Using PBEsol in VASP, the mean nearest-neighbour distance of In2SbAs (P-6m2) is calculated at several values of the pressure until it comes to 2.865 Å, within 0.002 Å. The calculations are limited to 0, 1, 2, 3 and 4 GPa, and no other settings are possible.

Run 1 is at 0 GPa. It gives 2.903 Å. The value so far is too high. Since pressure usually brings the atoms closer together, the next setting should lie on the side that corrects this, so the next run uses 1 GPa. It gives 2.890 Å.

Drawing a straight line through the last two points puts the target near 2.9 GPa. We run at 3 GPa, the closest setting, and get 2.866 Å. That is close enough to the target 2.865 Å, and the search ends after three runs.

The runs made so far are gathered in the following table, in order.

| pressure (GPa) | mean nearest-neighbour distance (Å) |
|---|---|
| 0 | 2.903 |
| 1 | 2.890 |
| 3 | 2.866 |